# Which of the crystals that contain oxygen has the wanted mean nearest-neighbour distance

Target: a mean nearest-neighbour distance of 2.522 Å, within 0.005 Å. Candidates: 8 crystals that contain oxygen. Each is calculated in turn with PBE+D3(BJ)-ATM, using the unnamed code.

The table lists the known mean atomic mass of each candidate.

```
candidate                  mean atomic mass (u)
BaSrHf2O6 (P4/mmm)                           68
NaNbO3 (cubic perovskite)                    33
Ba2HfTiO6 (Pmm2)                             60
Y2O3 (P-3m1)                                 45
Ba2ZrSnO6 (P4/mmm)                           58
LaBiS2O (P4/nmm)                             86
BaSnO3 (cubic perovskite)                    61
NaNbO3 (R-3)                                 33
```

Since earlier results for crystals that contain oxygen mostly pair a higher mean atomic mass with a larger mean nearest-neighbour distance, the search is guided by the mean atomic mass.

1. The first candidate is Y2O3. Its mean nearest-neighbour distance comes out as 2.269 Å.
2. The result is below the target. A higher mean atomic mass is needed, so BaSrHf2O6 (68 u) comes next and gives 2.243 Å.
3. Here the rule of thumb fails: BaSrHf2O6 moved the result away from the target. Mean atomic mass is not the whole story. The search goes on. To raise the result, the next crystal has a higher mean atomic mass: LaBiS2O, 86 u, giving 2.523 Å.

This crystal meets the target 2.522 Å, and the search ends.